Identification among films that contain titanium of a crystal with a given electron affinity

From a set of 8 films that contain titanium, a crystal with an electron affinity of 5.49 eV (tolerance 0.08 eV) is sought. The calculations are carried out with WC in GPAW 26.7.0, for one candidate at a time. The crystal structures had been relaxed with r2SCAN before these calculations were performed.

For each candidate, the band gap is available from earlier work and appears in the table below.

\begin{tabular}{lrrr}
\hline
candidate & crystal structure & film & band gap (eV) \\
\hline
TiWO5(100) & Pmn2\_1 & 5.7 Å & 1.508 \\
TiSnS4(110) & Imma & 5.0 Å & 0.866 \\
TiO2(001) & Pnma & 4.5 Å & 2.061 \\
ZrTiO4(001) & P2\_1 & 15.3 Å & 2.526 \\
TiRuTe(110) & half-Heusler & 10.7 Å & 0.257 \\
Sr2TiSnO6(100) & I4/m & 11.2 Å & 2.666 \\
TiGeO4(010) & Cmmm & 13.0 Å & 1.313 \\
TiSiO4(010) & Pmc2\_1 & 15.3 Å & 3.122 \\
\hline
\end{tabular}

Previous results for films that contain titanium suggest that the electron affinity is mostly smaller when the band gap is larger, and the candidates are chosen accordingly.

The first candidate is Sr2TiSnO6(100), whose electron affinity comes out as 3.67 eV.

This lies below the target. With its smaller band gap of 1.508 eV, TiWO5(100) is calculated next and gives 5.47 eV.

TiWO5(100) meets the target, with 5.47 eV, after two runs.